The question here concerns Rb (bcc): for what share of Rb replaced by Cs is its lattice parameter a equal to 5.5336 Å, within 0.0200 Å? I address it with PBEsol, as implemented in GPAW 26.7.0. Calculations are available only at the following settings: 0, 25, 50, 75 and 100 %.

The first run, at 100 %, gives 5.9993 Å. I began at one end of the range of settings, and the result there was too high. All remaining candidates lie on the opposite side, so the second run uses 50 %. It gives 5.7574 Å. A linear estimate from the last two results places the target near 4 %. I therefore ran at 0 %, the closest setting available, which gives 5.5370 Å. This meets the target of 5.5336 Å within the tolerance, which concludes the search.